Which of 11 crystals that contain magnesium has a minimum direct gap of 1.64 eV, within 0.08 eV? The minimum direct gap is calculated with r2SCAN in VASP, one candidate at a time. Table: volume per atom for each candidate, taken from earlier calculations.

| candidate | structure | volume per atom (Å³) |
|---|---|---|
| MgZnO2 | P4/mmm | 9.52 |
| MgZnSe2 | Pmc2_1 | 24.50 |
| Mg3Hg3Te5Se | P3m1 | 33.42 |
| MgZnPbSe3 | P3m1 | 28.64 |
| Mg4CdTe5 | R3m | 34.03 |
| Mg5SeS4 | Imm2 | 23.25 |
| KMgF3 | cubic perovskite | 12.52 |
| Mg3HgSe2S2 | Cm | 25.13 |
| Mg2AlCuSe4 | I-42m | 23.84 |
| MgCd5S6 | P31m | 24.95 |
| MgZrO3 | P4mm | 14.13 |

Earlier results for crystals that contain magnesium show that those with a larger volume per atom mostly have a smaller minimum direct gap. This guides the choice of the next candidate.

1. For the first candidate, Mg3HgSe2S2, the result is 1.77 eV.
2. The value exceeds the target. A crystal with a larger volume per atom is next, MgZnPbSe3 with 28.64 Å³, and it gives 1.67 eV.

The match is within the tolerance, so the search over crystals is complete.